Among 10 crystals that contain cadmium, we seek one with a volume per atom of 30.0 Å³ within 0.9 Å³. The volume per atom is calculated for one candidate at a time with optB88-vdW in SIESTA. The candidates and their known mean atomic mass are listed as follows.

```
candidate,structure,mean atomic mass (u)
ZnAl4CdO8,F-43m,29.55
ZnCdTe2,P-4m2,108.25
CdCl2,R-3m,61.10
ZrCd2,P6_3/mmc,105.35
RbYCdN2,P222,62.96
Zn2Cd3HgTe6,P3m1,119.51
Be2CdHgS4,P3m1,57.41
CdTe,wurtzite,120.00
Cd4SiSnO8,P2/m,51.74
HfCd2,P6_3/mmc,134.44
```

Within crystals that contain cadmium, a higher mean atomic mass has mostly been found together with a larger volume per atom in previous results, and this observation informs which candidate is examined next. The first candidate is Zn2Cd3HgTe6, with a calculated volume per atom of 34.2 Å³. With the result too high, ZrCd2 is selected for its lower mean atomic mass (105.35 u). Its calculated value is 21.0 Å³. The result being too low, the search proceeds to ZnCdTe2, whose mean atomic mass of 108.25 u is higher. It returns 32.1 Å³. The search thus closes without a result. Within the framework of the guiding rule, the results indicate that the wanted crystal should have a mean atomic mass from 105.35 u to 108.25 u, a range that contains none of the untried candidates. The closest result, obtained for ZnCdTe2, was 32.1 Å³.